Our target is a defect formation energy of 1.994 eV, with a tolerance of 0.100 eV, somewhere among 17 point defects in crystals that contain antimony. We calculate the candidates one by one with LDA in VASP 6.6.1. Earlier calculations give the maximum shift of a host atom of each candidate, listed in the table below.

\begin{tabular}{lrrr}
\hline
candidate & crystal structure & defect & max. shift of a host atom (Å) \\
\hline
Al4SbAs2P & R3m & As vacancy (site 1 of 2), cell of 31 atoms & 0.424 \\
Sb4Te3Se3 & Cm & Se vacancy (site 3 of 3), cell of 29 atoms & 0.373 \\
Ga3Sb2As & P3m1 & As-on-Sb antisite (site 1 of 2), +3\% biaxial strain in the (0001) plane, cell of 24 atoms & 0.153 \\
Al3Ga2Sb5 & R3m & Ga-on-Al antisite (site 1 of 3), cell of 30 atoms & 0.021 \\
ScSnSbTe4 & – & Te vacancy (next to 3 Sb), sheet, cell of 27 atoms & 0.177 \\
SbAsTe2S & – & Sb vacancy, sheet, cell of 34 atoms & 0.526 \\
Al6Sb2As3P & Pmm2 & As vacancy (site 2 of 3), cell of 23 atoms & 1.048 \\
AlGaIn2SbAs3 & Pm & In-on-Sb antisite, cell of 32 atoms & 0.452 \\
SnBiSbS4 & – & Bi-on-Sb antisite, sheet, cell of 28 atoms & 0.116 \\
BiSbTe3 & – & Sb vacancy, sheet, cell of 19 atoms & 2.444 \\
In2SbAs3 & P-6m2 & Sb-on-As antisite (next to 3 In and 3 Sb), cell of 24 atoms & 0.125 \\
In5SbAs2P2 & R3m & In vacancy (site 5 of 5), cell of 29 atoms & 0.649 \\
KMgSb & P4/nmm & Mg vacancy, cell of 23 atoms & 0.105 \\
GaAlSb2 & R3m & Sb vacancy (next to 1 Al and 3 Ga), cell of 27 atoms & 0.737 \\
Al2InSb2As & I-4m2 & In interstitial, cell of 31 atoms & 0.286 \\
InSb & zinc blende & In vacancy, cell of 31 atoms & 0.501 \\
Sb2TeSe2 & – & Te-on-Sb antisite (next to 3 Se and 3 Te), sheet, cell of 35 atoms & 0.030 \\
\hline
\end{tabular}

Earlier results for point defects in crystals that contain antimony show that those with a larger maximum shift of a host atom mostly have a higher defect formation energy. This guides which candidate to try next. We start with the Te-on-Sb antisite in Sb2TeSe2, which gives 1.160 eV. The target lies above this result, so the search continues with the As vacancy in Al4SbAs2P, which has a larger maximum shift of a host atom of 0.424 Å. It yields 3.692 eV. Fitting a straight line to the last two results places the target at a maximum shift of a host atom of about 0.160 Å. The As-on-Sb antisite in Ga3Sb2As, at 0.153 Å, is the closest of those left, and its result is -0.150 eV. Drawing a straight line through the last two results, we expect the target near a maximum shift of a host atom of 0.304 Å. The closest remaining candidate is the In interstitial in Al2InSb2As at 0.286 Å, which gives 2.059 eV. This is the crystal the search was looking for.